We want to find the biaxial strain in the (10-10) plane at which CSO (R3m) has an exciton binding energy of 4.297 eV, to within 0.009 eV. The calculations use HSE06+BSE in VASP 6.6.1. Before these calculations, the crystal structures were relaxed with a different method, HSE06+D3. In this set of calculations, runs are possible at -1, 0, +1 and +2 % and nowhere in between.

The first run, at 0 %, gives 4.183 eV. The value is too low, and one run alone does not show the direction, so we add a run at -1 %. Result: 4.113 eV. A linear estimate from the last two points puts the target near +1.6 %, so we run at +2 %, the closest setting, and get 4.297 eV. That meets the target, so we stop after three runs.

Putting it all together, the runs appear below in the sequence they were carried out.

| strain (%) | binding energy of the lowest direct exciton (eV) |
|---|---|
| 0 | 4.183 |
| -1 | 4.113 |
| 2 | 4.297 |